### Searching crystals that contain hafnium for a given band gap

Which of 9 crystals that contain hafnium has a band gap of 4.39 eV, within 0.30 eV? The band gap is calculated with HSE06 in the unnamed plane-wave code, one candidate at a time. Before these calculations, the structures had been relaxed with a different method, PBEsol.

The mean atomic mass of each candidate is known beforehand. The values are:

\begin{tabular}{lrr}
\hline
candidate & structure & mean atomic mass (u) \\
\hline
Lu2MgHfO6 & R3 & 64.9 \\
Hf2SiGeSe2 & P-4m2 & 102.6 \\
MgSc2HfO6 & R3 & 38.9 \\
HfTiTa2O8 & C222 & 59.7 \\
HfSnO4 & Cmmm & 60.2 \\
Sr2HfPbO6 & Fm-3m & 65.7 \\
HfSn2N4 & Pm & 67.4 \\
BaSrZrHfO6 & P4/nmm & 59.1 \\
SrHf3O6 & P4/mmm & 71.9 \\
\hline
\end{tabular}

For crystals that contain hafnium, earlier results suggest that a higher mean atomic mass usually comes with a smaller band gap, so the choice follows that trend.

For MgSc2HfO6, chosen first, the result is 6.41 eV. The last value is too high. Choosing a higher mean atomic mass leads to BaSrZrHfO6, with a mean atomic mass of 59.1 u, which gives 4.95 eV. From a linear estimate, the target corresponds to a mean atomic mass of roughly 66.8 u. We therefore calculate HfSn2N4, whose mean atomic mass of 67.4 u is nearest to this, and obtain 1.82 eV. A linear estimate places the target near a mean atomic mass of 60.6 u. The next candidate is HfSnO4 (60.2 u), the closest of those remaining, with a result of 4.10 eV. With a result this close to 4.39 eV, this crystal is the one looked for, and the search is complete.